Using Quantum ESPRESSO with PBE, candidates from 15 point defects in crystals that contain lithium are calculated one by one until one has a maximum gap near the Fermi level of 1.22 eV within 0.10 eV. Listed below is the distance to the site's neighbours for each candidate, taken from earlier calculations.

| candidate | crystal structure | defect | mean distance to neighbours (Å) |
|---|---|---|---|
| Li2MgPbP2O8 | P-3 | 4.17% N | 1.66 |
| Li2NbBiO6 | R3 | Hf-doped, cell of 40 atoms | 2.11 |
| LiNbO3 | R-3 | Na-doped, cell of 40 atoms | 2.33 |
| KNaLi2Se2 | P4mm | 25% P, +1% biaxial strain in the (001) plane | 2.65 |
| Li2Se | antifluorite | I-doped, cell of 48 atoms | 2.92 |
| NaLi4Ag3S4 | P-43m | 25% Pb | 2.91 |
| NaLiTaNbO6 | R3 | Zn-doped, cell of 40 atoms | 2.26 |
| Li3LaSeC | P3m1 | As-doped, cell of 24 atoms | 2.61 |
| Li3LaSbP | P3m1 | 8.33% Mg | 2.93 |
| Na2LiC3N3O3 | Cm | P-doped, cell of 36 atoms | 1.61 |
| Li2TaNbO6 | R3 | Na-doped, cell of 40 atoms | 2.34 |
| NaLiNb2O6 | R3 | W-doped, cell of 40 atoms | 1.92 |
| Li6MoGeO8 | P2 | 6.25% F | 2.14 |
| LiAlO2 | R-3m | 25% Cd, +1% biaxial strain in the (0001) plane | 2.12 |
| NaLiAl2O4 | Pc | Mg-doped, cell of 32 atoms | 2.07 |

Earlier results for point defects in crystals that contain lithium show that those with a larger distance to the site's neighbours mostly have a smaller maximum gap near the Fermi level. This guides the choice. First up: As-doped Li3LaSeC, with a maximum gap near the Fermi level of 1.50 eV. With the value too high, KNaLi2Se2 with 25% P is tried next for its larger distance to the site's neighbours of 2.65 Å. Result: 1.51 eV. Contrary to the rule of thumb, KNaLi2Se2 with 25% P takes the result away from the target, showing that distance to the site's neighbours is not the whole story. Searching continues. With the value too high, NaLi4Ag3S4 with 25% Pb is tried next for its larger distance to the site's neighbours of 2.91 Å. Result: 1.23 eV. This is the crystal that was looked for. It meets 1.22 eV, and the search needed three runs.